One at a time, 14 crystals that contain niobium are calculated with MACE-MPA-0 in MACE 0.3.16 until one gives a maximum zone-centre phonon frequency without LO shift of 200.1 cm⁻¹ within 20.0 cm⁻¹.

Known values of mean atomic mass for all candidates are given in the following table.

```
candidate   structure  mean atomic mass (u)
NbCo6W          P-6m2                    79
NbGaO4         P2_1/c                    38
YNbC2            R-3m                    51
TiNbO4        P-42_1m                    34
Li2TaNbS6      Pmc2_1                    48
ZrNbGe2O6        Amm2                    43
Zr2HfNb2N5        R3m                    62
Ti2NbMoC4        Cmm2                    42
KScNb2O6         Amm2                    37
NbVSe4           Cmmm                    77
Nb3Co2Cu       P4/mmm                    77
NbSiCN         P4/mmm                    37
NbAl6W           Cmmm                    55
NbAl2Ni         I-4m2                    51
```

The choice of candidates relies on a trend from earlier results for crystals that contain niobium: a higher mean atomic mass mostly goes with a lower maximum zone-centre phonon frequency without LO shift.

For TiNbO4, the first candidate, the calculated maximum zone-centre phonon frequency without LO shift is 580.6 cm⁻¹.

Next is NbVSe4, whose mean atomic mass of 77 u is higher. Its result is 217.2 cm⁻¹.

With this, the crystal sought is found after two runs.